At which biaxial strain in the (110) plane the in-plane stress of LuRu3C (Pm-3m) comes to -3.1 GPa, within 0.6 GPa, is settled here by calculations with SevenNet-0 in SevenNet. Within this work, runs are possible at -2.4, -1.2, +1.2 and +2.4 % and at no other settings.

A first run is made at +1.2 % and gives 3.0 GPa.
It is known that more stretching needs more tensile stress. With the present value too high, the next run therefore uses -2.4 %, which yields -6.7 GPa.
From a straight line through the last two points, about -1.1 % should reach the target. Running at the nearest setting, -1.2 %, gives -3.1 GPa.
Since this result is close enough to the target of -3.1 GPa, the search ends.